Among 10 films with (100) faces, the one with a surface energy of 0.68 J/m², within 0.06 J/m², is sought. The surface energy is calculated with PBEsol in VASP for one candidate at a time. For each candidate, the mean nearest-neighbour distance obtained in earlier calculations is shown below.

| candidate | crystal structure | film | mean nearest-neighbour distance (Å) |
|---|---|---|---|
| In5SbAs4(100) | I-4m2 | 8.8 Å | 2.643 |
| Nb3Al8(100) | C2/m | 13.8 Å | 2.696 |
| LaSbTe(100) | P4/nmm | 4.4 Å | 3.035 |
| NiPdGe2(100) | Pmn2_1 | 3.5 Å | 2.438 |
| LiSnSb(100) | Cmc2_1 | 8.5 Å | 2.846 |
| In(100) | I4/mmm | 10.1 Å | 3.200 |
| CaNiAgP2(100) | I-4m2 | 8.1 Å | 2.380 |
| Sr2HfTiO6(100) | I4/m | 5.6 Å | 2.005 |
| Al2CoNi(100) | P2_1 | 13.7 Å | 2.373 |
| MoSiO4(100) | Cmmm | 12.7 Å | 1.816 |

For films with (100) faces, it is known from earlier results that a larger mean nearest-neighbour distance is mostly accompanied by a lower surface energy. This trend is used to select the next candidate.

The calculation of CaNiAgP2(100) is carried out first and gives 0.95 J/m². This result is above the target, so a crystal with a larger mean nearest-neighbour distance is taken next: Nb3Al8(100), whose mean nearest-neighbour distance is 2.696 Å. It gives 2.03 J/m². The result for Nb3Al8(100) moved away from the target, contrary to the rule of thumb, which shows that the mean nearest-neighbour distance is not the only factor. The search is continued. A larger mean nearest-neighbour distance is sought in the next candidate because the last result lies above the target. This leads to In(100), with 3.200 Å, which gives 0.50 J/m². From the last two results, a linear estimate points to a mean nearest-neighbour distance of roughly 3.141 Å. Among those left, LaSbTe(100) is closest with 3.035 Å. It returns 0.64 J/m². This crystal is therefore accepted as the one looked for, and the search is concluded.